Here the task is to tune the pressure until the lattice parameter a of Co (fcc) is 3.46 Å, within 0.01 Å. The runs are done with r2SCAN in VASP 6.6.1. Keep in mind that runs exist for 0, 5, 10 and 20 GPa only.

We start at 0 GPa and get 3.51 Å.
At this point the result is too high, and pressure usually shortens the lattice parameters. The search therefore continues with 5 GPa, which yields 3.49 Å.
The linear estimate from the last two runs is about 12.5 GPa. Of the available settings, 10 GPa is nearest. It gives 3.46 Å.
That is close enough to the target of 3.46 Å, and we stop after three runs.